Biaxial strain in the (100) plane and the band gap of MoO3 (Pnma)

The task is to find the biaxial strain in the (100) plane at which MoO3 (Pnma) has a band gap of 2.47 eV, to within 0.02 eV. Calculations with r2SCAN+rVV10, run in VASP, are used for this. The setting can take only the values -0.8, 0, +0.8 and +1.6 %, and each run uses one of these.

Starting at 0 %, the calculation gives 2.25 eV. The target is higher than this. A second run, at +0.8 %, is needed to see in which direction to proceed, and it gives 2.36 eV.

A straight line through the last two runs reaches the target at about +1.60 %. The nearest available setting is +1.6 %, which gives 2.47 eV. This is within the tolerance, so the search ends.